Selecting one of the crystals of space group P6_3mc by its density

This section looks for a density of 4.737 g/cm³ among 9 crystals of space group P6_3mc, with a tolerance of 0.200 g/cm³. Calculations use PBEsol+D3(BJ) in SIESTA 5.4.2 and are done one by one.

The candidates and their known mean atomic mass are listed here.

| candidate | mean atomic mass (u) |
|---|---|
| HgPbTeSe | 154 |
| Cd2TeS | 96 |
| SiC | 20 |
| SnS2 | 61 |
| MgBeSe2 | 48 |
| Zn2TeS | 73 |
| K5AuAsP | 62 |
| Hg2TeS | 140 |
| MgZnSe2 | 62 |

In earlier results for crystals of space group P6_3mc, mean atomic mass and density mostly rise together. We pick candidates with this in mind.

1. The first candidate is Hg2TeS. Its density comes out at 8.024 g/cm³.
2. To bring the value down, a crystal with a lower mean atomic mass is chosen. This is SnS2 (61 u), which gives 4.726 g/cm³.

This meets the target of 4.737 g/cm³. The search ends here.